What pressure puts the volume per atom of MoSnO5 (Amm2) at 13.254 Å³? Within 0.050 Å³ is good enough. We try settings one by one with LDA in CP2K. We can't pick any setting we like. We can run at 0, 5, 10 and 15 GPa, and only there.

We start at 0 GPa. That gives 13.586 Å³. Right now we are too high. Here is the physics: pressure lowers the volume per atom. That points to 5 GPa. The result is 13.226 Å³. That is inside the tolerance. We end the search after two runs. Between the runs, an interpolation puts exactly 13.254 Å³ near 4.61 GPa.